## A search over the strain along [100] under uniaxial stress for a target mean nearest-neighbour distance of NbMo3S8 (Imm2)

I ask at which strain along [100] under uniaxial stress the mean nearest-neighbour distance of NbMo3S8 (Imm2) reaches 2.3953 Å, within 0.0004 Å, and answer this with LDA calculations in SIESTA 5.4.2. For this question I was limited to -2.4, -1.6, -0.8 and 0 %.

I begin at 0 %, where I find 2.3981 Å.

At this point my result was too high. It is known that stretching a crystal usually moves its atoms apart, so the next setting I chose was −1.6 %, and it yielded 2.3923 Å.

Drawing a straight line through the two most recent results, I place the target at about −0.77 %. The calculation at −0.8 %, the closest setting available, yields 2.3952 Å.

The result agrees with 2.3953 Å within the tolerance, which concluded the search. In total I made three runs.